My aim in this section is to find the strain along [001] under uniaxial stress at which Mg2SeS (P-4m2) attains a uniaxial stress of 0.231 GPa, to within 0.050 GPa. The calculations were done with SevenNet-l3i5, using SevenNet. The available data are limited to the settings -1.6, -0.8, +0.8 and +1.6 %.

I started the search at -1.6 %, where the value comes out as -0.431 GPa.
The search has so far produced a value that is too low. As more stretching needs more tensile stress, the setting to try next is +0.8 %. Its result is 0.234 GPa.
The result falls within the tolerance, and two runs were enough to reach it.